Choosing among crystals that contain cadmium by formation energy

Using VASP with PBEsol, we calculate the formation energy of 10 crystals that contain cadmium, one at a time, looking for a value of −0.196 eV/atom within 0.020 eV/atom. The following table gives the known mean atomic mass for each candidate.

```
candidate	mean atomic mass (u)
TiCdPd2 (P4/mmm)	93
Mg3ZnCd2Te6 (Cm)	94
CdHg4Te5 (Imm2)	155
MgCd2Se3 (Cc)	81
LaY2Cd3 (P-3m1)	109
Al2CdPt (P-3m1)	90
Cd3Ni3Te4 (Pm)	102
Cd2PbS3 (Cmmm)	88
Cs3Cd2PbF9 (P-3m1)	67
Li2TlCd (F-43m)	83
```

Earlier results for crystals that contain cadmium show that those with a higher mean atomic mass mostly have a higher formation energy, and we use this to guide the choice.

The first candidate is LaY2Cd3, whose formation energy comes out at −0.336 eV/atom. This is too low, so the next candidate should have a higher mean atomic mass: CdHg4Te5, with 155 u. It gives −0.188 eV/atom. That is within the tolerance, so the search ends here after two runs.